# Finding the biaxial strain in the (110) plane that gives GaAs (zinc blende) a chosen in-plane stress

At which biaxial strain in the (110) plane does the in-plane stress of GaAs (zinc blende) reach -1.950 GPa, within 0.300 GPa? Calculations with MACE-MPA-0 in MACE 0.3.16 answer this. The possible settings are -2, -1, +1 and +2 %. Values between them were not calculated.

At -2 %, the first result is -2.796 GPa.

So far the value was too low. The search moved to -1 % because more stretching needs more tensile stress. This run gave -1.362 GPa.

The search ended without a suitable setting. The settings -2 % and -1 % are neighbours, and the target lies between their results. Neither result is within the tolerance. The closest is -1 %, with -1.362 GPa. Linear interpolation places the target of -1.950 GPa at about -1.4 %.